## AlIr (CsCl type): setting the volume per atom by pressure

Goal: find the pressure at which the volume per atom of AlIr (CsCl type) reaches 12.963 Å³, within 0.030 Å³. Calculations with MACE-MPA-0 in MACE are used to answer this. We can run at 0, 4, 8, 12 and 16 GPa, with nothing in between.

Starting point 0 GPa yields 13.632 Å³. Current result is too high, and pressure lowers the volume per atom. That points to 4 GPa, which comes out at 13.436 Å³. Drawing a straight line through the two latest results puts the target at about 13.7 GPa, so 12 GPa is used as the nearest available setting. Result: 13.096 Å³. Fitting a straight line to the last pair of runs points to about 15.1 GPa. At 16 GPa, the nearest setting on offer, the result is 12.943 Å³. Close enough to 12.963 Å³. Done after four runs.